Target: a band gap of 7.022 eV within 0.200 eV. Candidates: 9 crystals that contain silicon. Calculations: PBE0@PBE, GPAW, one at a time. Before these calculations, the structures had been relaxed with PBE. Each candidate, with its mean atomic mass, which is already known:

```
candidate  structure  mean atomic mass (u)
SiSn3O8           C2                    43
SiGe            R-3m                    50
HfSi2PbO8       Pmmm                    47
MgSiO3          C2/c                    20
Si3Ge         Pmn2_1                    39
HfSiO4        I4_1/a                    45
ZrSiO4          R-3m                    31
Zn2SiO4        I-42d                    32
SiGeSn2N4       Pma2                    49
```

The choice is guided by earlier results for crystals that contain silicon, in which those with a higher mean atomic mass mostly have a smaller band gap.

Starting with ZrSiO4, the band gap comes out as 6.263 eV. The result falls short of the target. Next: MgSiO3, whose mean atomic mass is lower (20 u). Result: 7.116 eV. The result matches the target 7.022 eV, so this is the crystal looked for. The search stops after two runs.